We search for the pressure that sets the mean nearest-neighbour distance of GaIn5As6 (P-4m2) to 2.5826 Å within 0.0010 Å. Each run uses SCAN in VASP. Calculations are available only at 0, 0.5, 1 and 1.5 GPa.

We start at 0 GPa. This gives 2.5976 Å. The current result is too high. It is known that pressure usually brings the atoms closer together. This points to 1 GPa, which yields 2.5826 Å. The target is met at 1 GPa, with 2.5826 Å. The search used two runs in total.